Which of 8 films that contain gallium has a band gap of 0.771 eV, within 0.030 eV? The band gap is calculated for one candidate at a time with PBEsol in the unnamed code. The mean nearest-neighbour distance of each candidate, known from earlier calculations, is listed below.

```
candidate,crystal structure,film,mean nearest-neighbour distance (Å)
GaIn3As4(010),Cm,6.3 Å,2.5424
AlGa4Bi5(100),Imm2,6.7 Å,2.7393
Ga2AsN(11-20),P3m1,5.4 Å,2.0924
Ga3Co2Ir(110),P4/mmm,8.3 Å,2.4464
AlGa3P2N2(010),Cm,5.3 Å,1.9959
EuAl2GaAs(11-20),P3m1,6.3 Å,2.6388
Li3Ga2Pd(010),–,"9 Å, Pd at the surface",2.5315
Ga2PN(11-20),P3m1,3.5 Å,1.9430
```

In earlier results for films that contain gallium, those with a larger mean nearest-neighbour distance mostly showed a smaller band gap. Candidates are chosen with this in mind.

For GaIn3As4(010), the first candidate, the band gap comes out as 0.324 eV.

Since the value is too low, Ga3Co2Ir(110) follows, with its smaller mean nearest-neighbour distance of 2.4464 Å. The result is 0.000 eV.

Against the rule of thumb, Ga3Co2Ir(110) lies further from the target, a sign that mean nearest-neighbour distance is not all that counts. To raise the result, Ga2AsN(11-20), with a smaller mean nearest-neighbour distance of 2.0924 Å, is calculated next: 0.771 eV.

The search ends here, as this crystal fulfils the requirement.